# Search over share of In replaced by Al for a target lattice parameter c of In6AsP5 (R3)

Calculations (PET-OMAD-S, UPET 0.3.1) are used to find at which share of In replaced by Al the lattice parameter c of In6AsP5 (R3) equals 19.34 Å, to within 0.07 Å. The available settings are limited to 0, 16.7, 50, 83.3 and 100 %.

Starting at 0 %, a value of 20.57 Å is found. Since the first run, at the outermost setting, came out too high, the search is confined to the settings on one side of it. The next run, at 50 %, gave 19.84 Å. The linear estimate is about 84 %. Nearest setting: 83.3 %. Result: 19.37 Å. This meets the target of 19.34 Å within the tolerance. No further runs were made.